Finding a target band gap among crystals of space group Imm2 that contain sulfur

I looked for a crystal with a band gap of 1.00 eV, within 0.08 eV, among 12 crystals of space group Imm2 that contain sulfur, working through them one at a time with PBEsol in VASP 6.6.1.

The mean atomic mass was known beforehand for all candidates, and I have listed it in the table below.

| candidate | mean atomic mass (u) |
|---|---|
| ZnCd3SeS3 | 72 |
| Mg5TeSe2S2 | 47 |
| Hg5TeSe2S2 | 135 |
| Cd3Se2S | 88 |
| Be8S7O | 20 |
| MgZn4Se4S | 63 |
| Al2SeS2 | 39 |
| MgCd4Se4S | 82 |
| MgZn2Se2S | 58 |
| MgZn4S3O2 | 41 |
| Hg5SeS4 | 121 |
| MgZn2SeS2 | 50 |

Earlier results for crystals of space group Imm2 that contain sulfur show that those with a higher mean atomic mass mostly have a smaller band gap, and I used this to guide the choice.

I started with MgZn4Se4S, whose band gap came out at 1.47 eV. Since the result was above the target, I moved to Cd3Se2S, with a higher mean atomic mass of 88 u, and got 0.60 eV. To bring the value up, the next candidate needed a lower mean atomic mass, so I took ZnCd3SeS3 (72 u), which gave 0.97 eV. This is therefore the crystal the search was meant to find, reached after three runs.